Which of 12 crystals of four elements has a band gap of 1.3 eV, within 0.2 eV? The band gap is calculated with HSE03 in VASP, one candidate at a time. Relaxation of the structures was done earlier, using PBE.

The table below gives the mean atomic mass of each candidate, known in advance.

| candidate | mean atomic mass (u) |
|---|---|
| La3Ge2N3O4 (Immm) | 55.7 |
| YScB2O6 (R-3) | 25.1 |
| Al2GaBP4 (Pm) | 32.3 |
| SrSn2PbO6 (P4/mmm) | 62.8 |
| CaMoGeO6 (P312) | 33.9 |
| ZrHfTi2O8 (I-4m2) | 41.1 |
| CdBiS2Br (C2/m) | 93.1 |
| BaZnAsF (P4/nmm) | 74.2 |
| BaCeO2F2 (R3m) | 57.9 |
| Ga3In3SbP5 (Pm) | 69.2 |
| Y2HfTiO7 (Cm) | 46.9 |
| Al6SbAs4P (Cm) | 51.2 |

Previous results for crystals of four elements suggest a link: a higher mean atomic mass mostly comes with a smaller band gap. The choice of candidates follows this. The search starts with Al6SbAs4P, which gives 1.8 eV. That is too high, so the next candidate has a higher mean atomic mass: La3Ge2N3O4, with 55.7 u. It gives 1.2 eV. This crystal is the one that was looked for, and the search ends after two runs.